## ZnSiN2 (P-6m2): the pressure that gives a chosen lattice parameter c

At which pressure does the lattice parameter c of ZnSiN2 (P-6m2) reach 5.083 Å, within 0.020 Å? Calculations with PBE+D3(BJ) in GPAW answer this. Calculations can be done at 0, 3, 6 and 12 GPa and at no other setting.

The first value, obtained at 0 GPa, is 5.389 Å. It is known that pressure usually shortens the lattice parameters. With the current value too high, the search continues at 3 GPa, which yields 5.289 Å. A straight line through the last two runs reaches the target at about 9.2 GPa. The nearest setting available is 12 GPa, which gives 5.084 Å. The result lies close enough to 5.083 Å, so the search stops after three runs.